**Target density of In2O3 (R-3c): search over the share of In replaced by Y**

We search for the share of In replaced by Y that gives In2O3 (R-3c) a density of 5.94 g/cm³ within 0.10 g/cm³. The density is calculated with HSE06 in the unnamed code. Only the settings 0, 25, 50, 75 and 100 % are available for calculation.

The search starts at 50 %, which gives 6.18 g/cm³. The value lies too high. To find which way to go, the next run is at 25 %, and it gives 6.69 g/cm³.

The last step went the wrong way. The next run is at 75 %, on the other side, and gives 5.65 g/cm³. The search stops at the neighbouring settings 50 % and 75 %. The target of 5.94 g/cm³ lies between the two results. Neither of them is within the tolerance. We report 50 % as the closest, with 6.18 g/cm³. A straight-line estimate between the two gives about 61 %.